## ScCuSi (P-62m): reaching a target lattice parameter a by varying the share of Cu replaced by Au

At which share of Cu replaced by Au does the lattice parameter a of ScCuSi (P-62m) reach 6.56 Å, within 0.02 Å? We answer this with calculations using PBE in VASP. The calculations can be done only at 0, 33.3, 66.7 and 100 %.

We start at 0 %. The result is 6.42 Å. The first run was made at an extreme setting. Its result was too low. That leaves only the settings on one side. The next choice is 33.3 %, which gives 6.55 Å. The tolerance is met. The search took two runs in total.